At which strain along [010] under uniaxial stress does ZnBi2O6 (Pmn2_1) have a transverse strain of -0.46 %? A deviation of up to 0.06 % is accepted. The search uses PBE calculations run in VASP 6.6.1. Runs are possible only at the following settings: -2.4, -1.2, +1.2 and +2.4 %.

The first setting is +1.2 %. It yields -0.29 %.

The current value is too high. It is known that a crystal that is stretched in one direction usually shrinks across it. The next setting is chosen on that basis. The run uses +2.4 %. It gives -0.49 %.

This matches the target of -0.46 % closely enough. The search ends.